**Finding a target minimum direct gap among crystals that contain germanium**

Here is how I searched the 12 crystals that contain germanium for one with a minimum direct gap of 0.68 eV, to within 0.10 eV. Each minimum direct gap was calculated separately with PBE in GPAW 26.7.0. The geometries come from an earlier relaxation with PBEsol, not from these calculations. I started from the known mean atomic mass of each candidate, listed in the table below.

| candidate | mean atomic mass (u) |
|---|---|
| Si2GeSnO8 (Pm) | 31.3 |
| SiGe2SnO8 (C2/m) | 35.0 |
| Li8GeO6 (P6_3cm) | 14.9 |
| SiGe3 (P6_3mc) | 61.5 |
| Mg2SiGeN4 (Pc) | 25.7 |
| SiGeO4 (P-42_1m) | 27.5 |
| SiGeSn2O8 (Cmmm) | 38.8 |
| Si3Ge (Pmn2_1) | 39.2 |
| Ge2SnTe2Se (P3m1) | 99.7 |
| Si5Ge6Pb (C2) | 65.3 |
| Ge5SnS6 (Pm) | 56.2 |
| GeSnO4 (I4_1/a) | 42.6 |

For crystals that contain germanium, earlier results show the mean atomic mass and minimum direct gap mostly move in opposite directions: where the mean atomic mass is higher, the minimum direct gap is mostly smaller. That guided the choice. My first choice was Li8GeO6, and its minimum direct gap turned out to be 3.71 eV. This was too high, which called for a higher mean atomic mass. I chose Si5Ge6Pb at 65.3 u, and the result was 0.54 eV. The last two results, joined by a straight line, point to a mean atomic mass of about 63.1 u. Among the remaining crystals SiGe3 is closest, with 61.5 u, and it gave 0.24 eV. The rule of thumb failed for SiGe3, whose result lay further from the target, so the mean atomic mass alone does not settle it. The search continued from that point. Since the result was below the target, I moved to Ge5SnS6, with a lower mean atomic mass of 56.2 u, and got 0.16 eV. Against expectation, the value for Ge5SnS6 drifted away from the target, a sign that the mean atomic mass is not all that matters. I went on searching. Since the result was below the target, I moved to Si3Ge, with a lower mean atomic mass of 39.2 u, and got 0.63 eV. That matches 0.68 eV, so this crystal is the one the search was after.